This search runs through 8 crystals of space group Pm-3 that contain molybdenum one by one. It stops at a volume per atom of 15.880 Å³, within 0.020 Å³. All calculations use PBEsol in the unnamed code. The table below gives the known mean atomic mass of each candidate.

| candidate | mean atomic mass (u) |
|---|---|
| W7Mo | 173 |
| CuPtMo6 | 104 |
| RhIrMo6 | 109 |
| PtIrMo6 | 120 |
| PtRhMo6 | 109 |
| AgPtMo6 | 110 |
| IrMo7 | 108 |
| CoAgMo6 | 93 |

Among crystals of space group Pm-3 that contain molybdenum, a higher mean atomic mass mostly goes with a larger volume per atom. Earlier results show this. The choice of candidate follows it.

The search starts with PtRhMo6. The result is 15.084 Å³. The result is too low. Next is W7Mo, with a higher mean atomic mass (173 u). It gives 15.886 Å³. This crystal meets the target of 15.880 Å³. The search stops.